Here the question was which of 16 crystals that contain zinc reaches an effective electron mass of 0.170 mₑ, to within 0.010 mₑ. The candidates were done one after another with PBEsol in GPAW 26.7.0.

Earlier calculations give the band gap for every candidate, listed here:

| candidate | structure | band gap (eV) |
|---|---|---|
| CaZnO2 | Pmmn | 2.43 |
| Zn2CdHgTe4 | I-4 | 0.52 |
| Mg4ZnCdO6 | P1 | 1.95 |
| Zn4Be2TeSe3S2 | Cm | 1.37 |
| MgZn4Hg3S8 | Pm | 0.72 |
| Zn2SnO4 | Pbam | 1.28 |
| Ta2ZnO6 | P4_2/mnm | 2.82 |
| Zn3TeS2 | R3 | 1.01 |
| ZnCdGe4O10 | Amm2 | 0.94 |
| ZnCd5Te6 | P31m | 0.77 |
| Zn3CdTe4 | P3m1 | 0.92 |
| HfZnO3 | R3c | 3.55 |
| Mg2ZnCdSeS3 | Cm | 1.98 |
| Zn3Al3SbAs2Se3 | Cm | 0.90 |
| MgZn2Al2Si3N8 | Pm | 2.07 |
| ZnCd2F6 | Immm | 2.95 |

Among crystals that contain zinc, a larger band gap has mostly gone with a larger effective electron mass in earlier results. I used that to guide the choice.

1. The search begins with Zn2CdHgTe4. Its effective electron mass is 0.044 mₑ.
2. This is less than the target, which points toward a larger band gap. Zn3TeS2, with 1.01 eV, gives 0.151 mₑ.
3. That is too low, so the next candidate should have a larger band gap: Zn2SnO4, with a band gap of 1.28 eV. It gives 0.170 mₑ.

This is close enough to the target of 0.170 mₑ, so the search ends here, after three runs.